A mean nearest-neighbour distance of 2.796 Å, within 0.001 Å, was sought for Na2Bi2SeS3 (Imm2) by varying the strain along [001] under uniaxial stress. All runs were performed with PET-OMat-S+D3(BJ) in UPET. Only the values -1.6, -0.8, 0, +0.8 and +1.6 % can be sampled in the calculations.

The first run, at 0 %, gave 2.806 Å. The result up to this point was too high. This, together with the fact that stretching a crystal usually moves its atoms apart, led to −1.6 % being calculated next, and 2.796 Å was obtained. This result is within the tolerance, so the search was concluded.